The question is which of 12 crystals with the half-Heusler structure has a minimum direct gap of 1.5 eV, within 0.1 eV. I calculated the minimum direct gap with optB88-vdW in CP2K, one candidate at a time. Earlier calculations give the following volume per atom for the candidates:

```json
[
  {"candidate": "ScPdSb", "volume per atom (Å³)": 21.864},
  {"candidate": "ZrPdSn", "volume per atom (Å³)": 22.119},
  {"candidate": "HfPdSn", "volume per atom (Å³)": 21.707},
  {"candidate": "LiMgP", "volume per atom (Å³)": 18.233},
  {"candidate": "LiInSi", "volume per atom (Å³)": 20.871},
  {"candidate": "ScPtSb", "volume per atom (Å³)": 22.007},
  {"candidate": "TiPtGe", "volume per atom (Å³)": 18.049},
  {"candidate": "LiZnP", "volume per atom (Å³)": 16.127},
  {"candidate": "TiPdGe", "volume per atom (Å³)": 17.818},
  {"candidate": "HfNiSn", "volume per atom (Å³)": 19.262},
  {"candidate": "ScAuSn", "volume per atom (Å³)": 23.095},
  {"candidate": "TiPdSn", "volume per atom (Å³)": 20.273}
]
```

Looking at earlier results for crystals with the half-Heusler structure, those with a larger volume per atom tend to have a smaller minimum direct gap. I used that to pick candidates.

First up: HfNiSn, with a minimum direct gap of 1.1 eV. That's below the target. Next is TiPdGe, whose volume per atom is smaller at 17.818 Å³, and it gives 1.4 eV. It's within the tolerance, so this is the one. Total: two runs.